The question for AlN (zinc blende) is at which strain along [111] under uniaxial stress its volume per atom reaches 10.414 Å³, within 0.008 Å³. We answer it with PBEsol+D3(BJ) calculations in SIESTA. Runs exist for -0.75, 0, +0.75 and +1.5 % and for no other settings, so the question has to be answered on this grid.

Our first run is at 0 %. It gives 10.363 Å³. As stretching a crystal usually gives it more volume, and the present value is too low, the search moves towards +1.5 %. With this setting we obtain 10.472 Å³. From a straight line through the two latest points, the target should lie near +0.70 %. The closest setting available, +0.75 %, yields 10.417 Å³. This is within the tolerance of the target, so the search ends here.